## Finding a crystal with a given volume per atom among crystals of 5 elements

Goal: among 14 crystals of 5 elements, find one whose volume per atom is 29.07 Å³ within 0.70 Å³. Method: PBEsol calculations in VASP, one candidate after another.

Below, the candidates are listed together with their mean atomic mass, which is known beforehand.

<table>
<tr><th>candidate</th><th>structure</th><th>mean atomic mass (u)</th></tr>
<tr><td>Al2Ga5InSb2P6</td><td>Fmm2</td><td>59.2</td></tr>
<tr><td>CsKY2Cd2N4</td><td>I-42m</td><td>63.1</td></tr>
<tr><td>Cd3Hg3Te3SeS2</td><td>Cm</td><td>122.1</td></tr>
<tr><td>NiPd2PtSi3Ge</td><td>Pm</td><td>77.9</td></tr>
<tr><td>NdCu2BiSe2O2</td><td>P4mm</td><td>83.8</td></tr>
<tr><td>Al5In3Bi2Sb4P2</td><td>Cm</td><td>90.4</td></tr>
<tr><td>Rb4KNaAu2O2</td><td>P4/mmm</td><td>83.0</td></tr>
<tr><td>SrMgHfTiO6</td><td>Pmmm</td><td>43.4</td></tr>
<tr><td>BaNaCeAsO6</td><td>F-43m</td><td>47.1</td></tr>
<tr><td>Ga6Cu2As3PTe4</td><td>Fmm2</td><td>82.0</td></tr>
<tr><td>Li3AlGa2S5O</td><td>Cm</td><td>30.3</td></tr>
<tr><td>La2MnCoSiGe</td><td>Pmm2</td><td>82.1</td></tr>
<tr><td>Rb2Zr2Au2PN3</td><td>Fmm2</td><td>82.0</td></tr>
<tr><td>CaZrTiPbO6</td><td>Pm</td><td>48.2</td></tr>
</table>

The choice is guided by earlier results for crystals of 5 elements. In these, the crystals with a higher mean atomic mass mostly also have a larger volume per atom.

The first calculation is for CaZrTiPbO6 and gives 13.32 Å³. This is too low, so the next candidate should have a higher mean atomic mass. We take Al5In3Bi2Sb4P2, whose mean atomic mass is 90.4 u. It gives 29.23 Å³. The value is within the tolerance. This crystal is therefore the one sought, and the search ends after two runs.